Search over biaxial strain in the (001) plane for a wanted minimum direct gap of Hf2VAlO8 (I-4)

Calculations with PBEsol in VASP determine the biaxial strain in the (001) plane that brings the minimum direct gap of Hf2VAlO8 (I-4) to 1.669 eV within 0.008 eV. Geometries come from a relaxation with PBE. Of all settings, only 0, +1.2, +2.4 and +3.6 % can be used for runs.

The first run, at 0 %, gives 1.766 eV.

With the value from the extreme setting too high, the search moves inward to +1.2 %, which gives 1.718 eV.

The last two runs, joined by a straight line, put the target near +2.4 %. At +2.4 %, the closest setting available: 1.666 eV.

The search is complete after three runs, as this result lies within tolerance.